The minimum direct gap of ZrP2S6 (Fdd2) is to be brought to 2.080 eV (tolerance 0.004 eV) by varying the biaxial strain in the (100) plane. Each run uses PBEsol in Quantum ESPRESSO 7.5. Available settings for the runs: -2.4, -1.2, 0, +1.2 and +2.4 %. No other values can be run.

First run at 0 %: 2.051 eV. With the value too low and only one run so far, the next run is at +2.4 %. It gives 1.997 eV. Straight-line estimate: −1.3 %. Next run at the nearest available setting, −1.2 %. Result 2.071 eV. Not yet far enough. Continuing in the same direction to −2.4 % gives 2.083 eV. The target was 2.080 eV, and this result is within tolerance. Done.